### Lattice parameter c of In2SbAs (P3m1) as a function of share of In replaced by Zn

The aim is to find the share of In replaced by Zn at which In2SbAs (P3m1) has a lattice parameter c of 7.359 Å, within 0.005 Å. Method: PBEsol in VASP. The available settings are 0, 5.56, 12.5 and 25 %, and no others can be run.

A run at 0 % yields 7.324 Å. Starting at the extreme setting left a value that is too low. Every remaining setting lies on one side. The next run uses 5.56 % and gives 7.349 Å. The last step went the right way but not far enough. At 12.5 %, further on, the result is 7.361 Å. This meets the target of 7.359 Å within the tolerance, and the search ends after three runs. By interpolation, 7.359 Å itself corresponds to about 11.34 %.